# Screening carbon-doped crystals that contain nitrogen for a wanted substitution energy

The question here is which of 8 carbon-doped crystals that contain nitrogen has a substitution energy of 0.931 eV, within 0.060 eV. We calculate the substitution energy for one candidate at a time with HSE06 in the unnamed code. The table below lists the change in volume per atom for each candidate, as found in earlier calculations.

```
candidate,crystal structure,defect,change in volume (%)
Hf5N4,R-3m,"C-doped, cell of 36 atoms",0.427
ZnAlNO,Pca2_1,"C-doped, cell of 32 atoms",1.137
Sc3InN2,P6_3/mmc,"C-doped, cell of 36 atoms",0.952
Zr2InN,P6_3/mmc,"C-doped, cell of 32 atoms",0.619
Nb4N5,I4/m,"C-doped, cell of 36 atoms",0.435
Zr3InN2,P6_3/mmc,"C-doped, cell of 36 atoms",0.638
Sc3GeN2,P6_3/mmc,"C-doped, cell of 36 atoms",1.096
Hf4InN3,P6_3/mmc,"C-doped, cell of 48 atoms",0.328
```

Earlier results for carbon-doped crystals that contain nitrogen show that those with a larger change in volume per atom mostly have a higher substitution energy. We use that to pick the next candidate.

First up is C-doped Zr2InN, with a substitution energy of 1.130 eV.

To bring the value down, we choose a crystal with a smaller change in volume per atom, namely C-doped Nb4N5 (0.435 %). The result is 1.515 eV.

For C-doped Nb4N5, the value went the wrong way despite the rule of thumb. Clearly the change in volume per atom does not tell the whole story, but we keep going. To bring the value down, we choose a crystal with a smaller change in volume per atom, namely C-doped Hf4InN3 (0.328 %). The result is 0.798 eV.

A linear estimate based on the last two results lands at a change in volume per atom of about 0.348 %. The nearest remaining candidate, C-doped Hf5N4 (0.427 %), gives 0.967 eV.

This is close enough to the target of 0.931 eV, so the search ends with this crystal after four runs.